The task is to find out at which pressure the lattice parameter c of Cu3Rh (Cmme) equals 16.7751 Å, within 0.0100 Å, using calculations with PBEsol in VASP 6.6.1. One practical point before we go on: calculations can be done only at 0, 2, 4 and 6 GPa.

The calculation at 0 GPa comes first and gives 17.0002 Å.

Our result is too high, so we need to move the setting. We know that pressure usually shortens the lattice parameters. That points us to 2 GPa, which gives 16.9220 Å.

A straight line through the last two runs reaches the target at about 5.8 GPa. The nearest setting available is 6 GPa, and it gives 16.7789 Å.

This falls within the tolerance, so the search is finished.